## On locating a prescribed formation energy among crystals that contain silicon

It is asked which of 10 crystals that contain silicon has a formation energy of -0.25 eV/atom, within 0.02 eV/atom. The formation energy is calculated with WC in GPAW for one candidate at a time.

Values of the volume per atom are available from earlier calculations for all candidates and are summarised in the following table.

```
candidate    structure  volume per atom (Å³)
SiGe       zinc blende                 21.44
ZrSiC2             R3m                 13.15
SiGe3            P-4m2                 22.18
SrMgSi          P4/nmm                 25.27
SiSn              P3m1                 26.71
CrSi2           P6_422                 11.70
InFe6Si           R-3m                 11.94
Si3P4            P-43m                 18.27
Na2PtSi2         P-3m1                 28.79
SiO2            rutile                  7.95
```

For crystals that contain silicon, a larger volume per atom has mostly been found to go with a higher formation energy in earlier results, and the choice of the next candidate is guided accordingly.

1. The search begins with ZrSiC2, and its formation energy is found to be 0.01 eV/atom.
2. A crystal with a smaller volume per atom is needed because the last value is too high. The choice falls on CrSi2 (volume per atom 11.70 Å³), which gives -0.42 eV/atom.
3. A straight line through the last two results places the target at a volume per atom of about 12.27 Å³. Of the candidates left, InFe6Si comes nearest, with 11.94 Å³, and it gives -0.07 eV/atom.

After three runs, the search was ended without a match. On the basis of the results obtained and the rule that guided the search, the wanted crystal would be expected to have a volume per atom between 11.70 Å³ and 11.94 Å³, but none of the untried candidates falls in that interval. The closest result was obtained for CrSi2, with -0.42 eV/atom.